The question here is at which biaxial strain in the (001) plane the density of Al3Ga3Ni2Pt2 (Pm) reaches 8.338 g/cm³, within 0.020 g/cm³. Calculations with PBE in VASP are used to answer it. Runs are possible at -1.5, 0, +1.5 and +3 % and at no other setting.

A first run at 0 % gives 8.633 g/cm³. So far the result is too high. It is known that stretching a crystal usually lowers its density, and this points to +3 % as the next setting. That run gives 8.332 g/cm³. The value falls within the tolerance of the target, which completes the search in two runs. An interpolation between the runs gives about +2.94 % as the setting for exactly 8.338 g/cm³.